Locating a target strain normal to the plane for In2O3 (R-3c) by scanning the biaxial strain in the (11-20) plane

We determine the biaxial strain in the (11-20) plane at which the strain normal to the plane of In2O3 (R-3c) reaches 1.34 % within 0.10 %, using PET-OMAD-S+D3(BJ) calculations in UPET 0.3.1. The accessible settings are limited to -1.5, -0.75, +0.75 and +1.5 %.

At +0.75 %, the initial calculation yields -0.71 %. Because a crystal that is stretched in a plane usually gets thinner across it, a result that is too low points to -1.5 % as the next setting. This run gives 1.39 %.

Agreement with the target of 1.34 % is within the tolerance, which concludes the search after two runs. By interpolation, a value of exactly 1.34 % lies at about -1.446 %.